The question was at which share of O replaced by S the mean nearest-neighbour distance of MgZnCd2O4 (Amm2) would reach 2.06 Å, within 0.02 Å. Calculations with MACE-MPA-0 in MACE 0.3.16 were used to answer it. Only the settings 0, 25, 50, 75 and 100 % were open to calculation.

The first run, at 100 %, gave 2.45 Å. The first run used the extreme setting at one end of the available range, and its value was already too high. Only settings on one side of it could therefore bring the value down, and the next run used 50 %, which gave 2.15 Å. By a linear estimate through the last two points, the target lay at about 35 %. At 25 %, the nearest setting that could be used, the result was 2.11 Å. Since the last step had moved toward the target without reaching it, the search went on to 0 %. This gave 2.05 Å. Since the value was within the tolerance, the search concluded, having required four runs in all.

For reference, every run of this search is collected below in chronological order.

| share replaced (%) | mean nearest-neighbour distance (Å) |
|---|---|
| 100 | 2.45 |
| 50 | 2.15 |
| 25 | 2.11 |
| 0 | 2.05 |